# A target formation energy among crystals that contain titanium

This search asks which of 13 crystals that contain titanium reaches a formation energy of −1.96 eV/atom, within 0.10 eV/atom. We use PBEsol in SIESTA and calculate one candidate at a time. For each candidate, the mean nearest-neighbour distance is known from previous calculations. These values are collected here.

```
candidate	mean nearest-neighbour distance (Å)
TiRu3O8 (Immm)	1.9310
Sc2TiN3 (P-3m1)	2.1706
TiZnF6 (R-3)	1.8952
Li2TiAl (Heusler)	2.6690
MgTiN2 (I-42d)	1.9690
TiSnPb2O6 (Pmm2)	2.0607
Ti3TaC4 (Pm-3m)	2.1710
TiAlPt2 (P4/mmm)	2.6697
Mg2ZrTiO6 (P4/mmm)	2.1034
Ti2S3O (Amm2)	2.1700
HfTi2NbN4 (Pmm2)	2.1323
TiCo2NiSi2 (Pmc2_1)	2.2929
Ti2AlCu (P3m1)	2.6598
```

A useful guide here comes from earlier results for crystals that contain titanium. In these, a larger mean nearest-neighbour distance is mostly found together with a higher formation energy, and we chose candidates accordingly.

1. First we calculate Mg2ZrTiO6, which gives −2.69 eV/atom.
2. That lies below the target, so we move to TiCo2NiSi2, which has a larger mean nearest-neighbour distance of 2.2929 Å. The calculation gives −0.66 eV/atom.
3. Drawing a straight line through the last two results, we expect the target near a mean nearest-neighbour distance of 2.1715 Å. The closest remaining candidate is Ti3TaC4 (2.1710 Å), which yields −0.96 eV/atom.
4. The result is above the target. Following the rule of thumb, we turn to a smaller mean nearest-neighbour distance and try HfTi2NbN4 (2.1323 Å), which gives −1.97 eV/atom.

With this result the crystal meets the requirement, and the search stops.